Which of 8 crystals that contain silicon has a bulk modulus of 93 GPa, within 4 GPa? To find out, I calculated the bulk modulus with PET-OMAD-S in UPET for one candidate after another. For reference, this table shows the volume per atom of each candidate from earlier calculations.

```
candidate           volume per atom (Å³)
TaPt6SiGe (P-6)                     15.3
SrSi2 (CdI2 type)                   22.6
SiP2 (Pa-3)                         15.3
Sc2ZnCuSi4 (P-4m2)                  15.2
Lu2Si2O7 (C2/m)                     12.7
SrLaCu4Si4 (Cmmm)                   16.6
Si3Ge5SnPb (Cm)                     24.3
HfTi2TaSi4 (Pm)                     15.1
```

The choice of candidates follows earlier results for crystals that contain silicon: there, those whose volume per atom is larger mostly have a bulk modulus that is lower. I started with HfTi2TaSi4, whose bulk modulus came out as 158 GPa. To bring the value down, I turned to a crystal with a larger volume per atom. That was SrSi2, at 22.6 Å³, which gave 55 GPa. The value lies below the target, so I went on to SrLaCu4Si4, whose volume per atom is smaller (16.6 Å³). It gave 96 GPa. That matches the target of 93 GPa within the tolerance, which makes this crystal the one sought. The search took three runs.